Finding the biaxial strain in the (001) plane that gives Nb (bcc) a target Fermi velocity

This search asks at which biaxial strain in the (001) plane the Fermi velocity of Nb (bcc) reaches 5.695 ×10⁵ m/s, within 0.004 ×10⁵ m/s. PBE calculations in FLEUR answer it. We take the crystal structures from relaxations carried out with PBEsol. Runs exist only at the following settings: -1.5, -0.75, 0, +0.75 and +1.5 %.

The first run, at 0 %, gives 5.679 ×10⁵ m/s. Since the value is too low and one run gives no direction, the next run goes to +1.5 %. It returns 5.519 ×10⁵ m/s.

We reverse the direction and run at −0.75 %, which returns 5.697 ×10⁵ m/s. The target, 5.695 ×10⁵ m/s, is reached within the tolerance, and the search stops.

Here, in chronological order, are all the runs covered above.

```
strain (%)	mean Fermi velocity (×10⁵ m/s)
0	5.679
1.5	5.519
-0.75	5.697
```